## Tuning the mean nearest-neighbour distance of B4SbAs3 (Cm) by biaxial strain in the (001) plane

The question for B4SbAs3 (Cm) is which biaxial strain in the (001) plane puts its mean nearest-neighbour distance at 2.0516 Å, allowing 0.0020 Å either way. We find out with PET-MAD-S 1.6 calculations in UPET 0.3.1. Calculations were possible only at -3, -2, -1 and 0 %.

Starting with 0 %, we get 2.0879 Å. The value so far is too high. Since stretching a crystal usually moves its atoms apart, the next setting should lie on the side that corrects this, so we try −1 %, which gives 2.0763 Å. Drawing a straight line through the last two results, we expect the target at about −3.1 %. The nearest setting we can use is −3 %. It gives 2.0530 Å. With this result inside the tolerance, we can stop the search.